Using CP2K with optB88-vdW, we search for the biaxial strain in the (0001) plane at which the in-plane stress of TaWS4 (P-6m2) comes to -2.7 GPa within 0.3 GPa. The choice is restricted to the settings -1, -0.5, +0.5 and +1 %, since runs are possible at these values only.

We start at +1 %, which gives 2.6 GPa. It is well established that more stretching needs more tensile stress. With the current value too high, the sensible next choice is -0.5 %, and it yields -1.4 GPa. A linear estimate through the two most recent results points to about -0.99 %. At -1 %, the nearest setting available, we get -2.9 GPa. Since this lies within the tolerance, no further runs are needed.

Here are all of the runs from this part, in the order in which they were made.

| strain (%) | in-plane stress (GPa) |
|---|---|
| 1 | 2.6 |
| -0.5 | -1.4 |
| -1 | -2.9 |